At which number of layers does the minimum direct gap of ZrS2 (CdI2 type) reach 2.78 eV, within 0.01 eV? Calculations with HSE06@PBE in GPAW 26.7.0 answer this. Relaxation of the structures was done earlier, with PBE+D3(BJ). Runs are possible only at 1, 2, 3 and 5 layers.

At 1 layer, the first run gives 2.87 eV.

Run one used an end setting and came out too high. That leaves settings on one side only. Next is 3 layers, which gives 2.78 eV.

The value lies within the tolerance, so we stop.